For Si (diamond), the biaxial strain in the (110) plane was sought at which the calculated in-plane stress equals 1.51 GPa within 0.30 GPa. All runs used PBE in GPAW. Runs are restricted to -1.5, -0.75, +0.75 and +1.5 %.

A value of 2.91 GPa is obtained in the first run, at +1.5 %. It is known that more stretching needs more tensile stress. With the current value too high, -0.75 % is chosen next and yields -1.53 GPa. From a straight line through the two most recent results, the target should be met at roughly +0.79 %. At +0.75 %, the nearest available setting, the result is 1.48 GPa. Since this is within the tolerance, no further runs are needed, and the search is complete after three runs.